Target: a volume per atom of 11.47 Å³ for Ga3AlN4 (Cm), within 0.03 Å³. Setting varied: biaxial strain in the (100) plane. Method: LDA in CP2K. The data set covers 0, +1, +2 and +3 % and no other settings.

The search begins at 0 %, with a result of 10.96 Å³.

The current value is too low. The next setting is +2 %, because stretching a crystal usually gives it more volume. The result is 11.29 Å³.

A linear estimate from the last two runs gives about +3.1 %. We run at the nearest setting, +3 %, and get 11.46 Å³.

The result is within the tolerance, so no further run is needed.